### Finding the share of Zr replaced by Hf that gives ZrO2 (P2_1/c) a chosen lattice parameter c

For ZrO2 (P2_1/c), the lattice parameter c should reach 5.3615 Å, within 0.0010 Å. The share of Zr replaced by Hf needed is found with PBE in the unnamed plane-wave code. Calculations are available only at 0, 25, 50, 75 and 100 %.

Starting at 50 %, the value is 5.3648 Å. A second run is needed to find the direction, as the value is too high. At 0 % it gives 5.3784 Å.

Wrong direction: the next run, at 100 % on the other side, gives 5.3529 Å. By a straight line through the last two points the target lies at about 66 %. The run at 75 %, nearest to it, gives 5.3584 Å. The target of 5.3615 Å falls between the results for the adjacent settings 50 % and 75 %, and neither is within the tolerance. Interpolation gives about 63 %. Of the settings available, 75 % is closest, with 5.3584 Å.

The following table gives every run in the sequence in which it was carried out.

| share replaced (%) | c (Å) |
|---|---|
| 50 | 5.3648 |
| 0 | 5.3784 |
| 100 | 5.3529 |
| 75 | 5.3584 |